**Search of crystals of four elements for a specified value of effective hole mass**

Calculations with PBEsol in SIESTA are carried out on 8 crystals of four elements, one at a time, to find one with an effective hole mass of 0.240 mₑ, within 0.010 mₑ. All calculations were performed on structures that had been relaxed beforehand with rev-vdW-DF2.

The table below lists the previously calculated minimum direct gap for each of the candidates.

| candidate | minimum direct gap (eV) |
|---|---|
| TaPb2BiO6 (Pmm2) | 1.581 |
| AlB3P2N2 (Pmm2) | 1.235 |
| LaGe2SbTe5 (P3m1) | 0.657 |
| Ge4TeSe2S (Pm) | 0.712 |
| TaAlPb2O6 (P4/mmm) | 1.357 |
| AlB3As2N2 (Pmm2) | 0.968 |
| YGeSb3Te7 (P3m1) | 0.451 |
| ScGeSb3Te7 (P3m1) | 0.401 |

The selection of candidates is guided by earlier results for crystals of four elements, in which a larger minimum direct gap mostly goes with a larger effective hole mass.

The first candidate is YGeSb3Te7, whose effective hole mass comes out as 0.122 mₑ. Being below the target, this result points to a crystal with a larger minimum direct gap. LaGe2SbTe5, whose minimum direct gap is 0.657 eV, gives 0.235 mₑ. This is the crystal that was sought, and the search concludes here.